**Adjusting biaxial strain in the (001) plane to reach a target in-plane stress for ZrHfO4 (P-4m2)**

Using PBE in CP2K, I search for the biaxial strain in the (001) plane that gives ZrHfO4 (P-4m2) an in-plane stress of -9.89 GPa, with a tolerance of 0.90 GPa. Only the following settings can be used for a run: -1.6, -0.8, +0.8 and +1.6 %.

The first run, at +1.6 %, gives 8.52 GPa. At this point the result was too high. It is known that more stretching needs more tensile stress, so the next run used -0.8 % and gave -4.62 GPa. Drawing a straight line through the last two points, I expect the target at about -1.76 %. The run at -1.6 %, the nearest setting, gives -9.47 GPa. With that, the target is met and no further runs are needed.

The following table gives the complete sequence of runs, in the order I ran them.

| strain (%) | in-plane stress (GPa) |
|---|---|
| 1.6 | 8.52 |
| -0.8 | -4.62 |
| -1.6 | -9.47 |